The goal was to find, among 8 crystals of space group P-6m2 that contain oxygen, a crystal with a volume per atom of 13.6 Å³, give or take 0.1 Å³. Candidates were calculated one by one with PET-MAD-S 1.6 in UPET. The table gives the mean atomic mass of each candidate, known in advance.

```
candidate	mean atomic mass (u)
Li2VAgO4	29.6
KCdCO3F	32.9
GaInBi2O6	69.8
Rb6CuAuO2	80.5
Li2TaAgO4	45.8
MgGa2SiO6	28.8
Li2NbAgO4	34.8
Al2InCuO4	37.0
```

For crystals of space group P-6m2 that contain oxygen, earlier results suggested that a higher mean atomic mass usually meant a larger volume per atom, so the search followed that lead. The calculation for MgGa2SiO6, the first candidate, gave 10.1 Å³. Since the value was below the target, Al2InCuO4 was tried next, with a higher mean atomic mass of 37.0 u. The result was 10.9 Å³. Joining the last two results with a straight line suggested a mean atomic mass near 64.7 u. GaInBi2O6, at 69.8 u, was the nearest remaining choice and gave 14.3 Å³. With the result too high, the next pick was Li2TaAgO4, whose mean atomic mass was lower at 45.8 u. It gave 13.0 Å³. That was where the search stopped. Both the earlier results and the guiding rule pointed to a mean atomic mass between 45.8 u and 69.8 u, but none of the remaining candidates sat in that window. Li2TaAgO4 had come closest, at 13.0 Å³.